# Searching over the strain along [0001] under uniaxial stress for a wanted transverse strain of In2AsP (R3m)

At which strain along [0001] under uniaxial stress does the transverse strain of In2AsP (R3m) reach -0.22 %? We allow a tolerance of 0.02 % and find the answer with r2SCAN calculations in VASP. Before we look for an answer, keep in mind that calculations can only be run at a fixed set of settings, namely -1, -0.5, +0.5 and +1 %.

To start, we run the calculation at +0.5 %. It gives -0.11 %. Let us use what we know from physics. The current value is too high, and a crystal that is stretched in one direction usually shrinks across it. That points us toward +1 %, and the calculation gives -0.22 %. That result lies within the tolerance, and we can stop here. The search took two runs.